## Search among crystals that contain tin for a given volume per atom

We search 10 crystals that contain tin for a volume per atom of 12.784 Å³, within 0.400 Å³. One candidate is calculated at a time, with PW91 in SIESTA 5.4.2.

Known mean atomic mass of each candidate:

```
candidate	mean atomic mass (u)
Cu3AuSn4 (C2/m)	107.81
Si2SnC3 (P3m1)	35.15
Ni2AuSn (P-6m2)	108.27
Si2Sn2C (R3m)	61.12
Nb2SnC (P6_3/mmc)	79.13
SiSn2C5 (R3m)	40.70
Si2SnC5 (P3m1)	29.37
SiSn (wurtzite)	73.40
SnC (rock salt)	65.36
Sr2TiSnO6 (Pmm2)	43.78
```

The choice follows a trend seen in earlier results for crystals that contain tin. When the mean atomic mass is higher, the volume per atom is mostly larger too.

First we calculate Si2Sn2C. The volume per atom is 22.431 Å³. Too high. We pick a candidate with a lower mean atomic mass, Si2SnC3 (35.15 u). The result is 12.592 Å³. This crystal meets the target of 12.784 Å³. The search ends here.